Determination of the strain along [110] under uniaxial stress that yields a prescribed density in HfO2 (rutile)

At which strain along [110] under uniaxial stress does the density of HfO2 (rutile) come to 8.987 g/cm³, within 0.008 g/cm³? This is determined below with CHGNet 0.3.0 in the chgnet package. The settings considered here are restricted to 0, +1, +2 and +3 %.

The search is begun at 0 %, where 9.158 g/cm³ is found. It is known that stretching a crystal usually lowers its density. With the current value too high, the calculation was therefore repeated at +2 %, which yielded 9.047 g/cm³. A linear estimate from the last two runs places the target near +3.1 %. The closest setting available is +3 %, and it yields 8.992 g/cm³. This lies within the tolerance, and the search was concluded after three runs.

The calculations are summarised below in the order of their execution.

```
strain (%),density (g/cm³)
0,9.158
2,9.047
3,8.992
```